Which pressure gives Ta3V3GaGe (R3) a mean nearest-neighbour distance of 2.492 Å, within 0.004 Å? Runs with PET-MAD-S 1.6 in UPET 0.3.1 settle it. Runs are possible only at the following settings: 0, 5, 10 and 20 GPa.

Starting at 0 GPa gives 2.541 Å.

The current value is too high. It is known that pressure usually brings the atoms closer together. This points to 5 GPa, and the run there gives 2.515 Å.

A straight line through the last two runs reaches the target at about 9.4 GPa. The nearest available setting is 10 GPa, which gives 2.493 Å.

Close enough to the target. Search finished after three runs.